Here are 16 films with (110) faces. We want one whose ionisation energy comes to 5.41 eV, within 0.10 eV. Candidates are calculated one after another with PBEsol in GPAW 26.7.0. The following table shows the mean nearest-neighbour distance of each candidate. These values come from earlier calculations.

| candidate | crystal structure | film | mean nearest-neighbour distance (Å) |
|---|---|---|---|
| HfTiO4(110) | I4_1md | 9.4 Å | 1.8929 |
| GaAs(110) | zinc blende | 14.1 Å | 2.4522 |
| CsBrF(110) | I4/mmm | 9.1 Å | 2.5708 |
| KF(110) | rock salt | 5.6 Å | 2.5889 |
| NaTlGeF6(110) | F-43m | 11.7 Å | 1.9690 |
| ZrO2(110) | I4_1/amd | 7.1 Å | 1.9862 |
| Y2Si2O7(110) | C2/m | 5.4 Å | 1.7404 |
| HgTe(110) | zinc blende | 13.8 Å | 2.7744 |
| ZnF2(110) | rutile | 13.3 Å | 1.9913 |
| SnS(110) | rock salt | 8.1 Å | 2.6330 |
| Rb2Se3(110) | Cmc2_1 | 18.7 Å | 2.7904 |
| AlAs(110) | zinc blende | 14.1 Å | 2.4471 |
| CsBr(110) | CsCl type | 15.0 Å | 3.6429 |
| CdSnAs2(110) | I-42d | 8.6 Å | 2.5941 |
| InSb(110) | zinc blende | 6.9 Å | 2.8146 |
| TiSnSe4(110) | Imma | 5.2 Å | 2.4825 |

Earlier results for films with (110) faces show a pattern. Those with a larger mean nearest-neighbour distance mostly have a lower ionisation energy. That helps steer the search.

The first candidate is HgTe(110). Its ionisation energy comes out at 4.84 eV. The result falls short. We turn to a crystal with a smaller mean nearest-neighbour distance: CsBrF(110), at 2.5708 Å. Its result is 5.70 eV. The last two results define a straight line. It reaches the target at a mean nearest-neighbour distance of roughly 2.6395 Å. SnS(110), at 2.6330 Å, is the nearest candidate left, and it gives 4.58 eV. This is below the target. A candidate with a smaller mean nearest-neighbour distance should help, and KF(110) has one, at 2.5889 Å. Its result is 5.48 eV. It lies within the tolerance, so this is the crystal that was sought. The search took four runs.